### Finding a given density among crystals that contain silicon

The aim is to identify, among 9 crystals that contain silicon, a crystal with a density of 2.31 g/cm³ within 0.20 g/cm³, calculating the density of one candidate after another with PBE in VASP. The mean atomic mass of every candidate is already known and is listed below.

```
candidate   structure  mean atomic mass (u)
SiC3             P3m1                    16
Si3P4            P6_3                    30
VNi2Si           Pmm2                    49
CoCu2SiS4       I-42m                    43
SrCaSi           Pnma                    52
Zr2SiPb        Pmn2_1                   104
Si3Ge           P-4m2                    39
ZnAg2SiSe4         P1                    78
ZrMoSi2          R-3m                    61
```

Earlier results for crystals that contain silicon show that those with a higher mean atomic mass mostly have a higher density, and this guides the choice of candidates.

First to be calculated is ZrMoSi2, which comes out at 5.78 g/cm³.

Since the result lies above the target, the next candidate should have a lower mean atomic mass. The crystal Si3P4, with 30 u, gives 2.28 g/cm³.

This result lies within the tolerance, and the crystal is the one sought.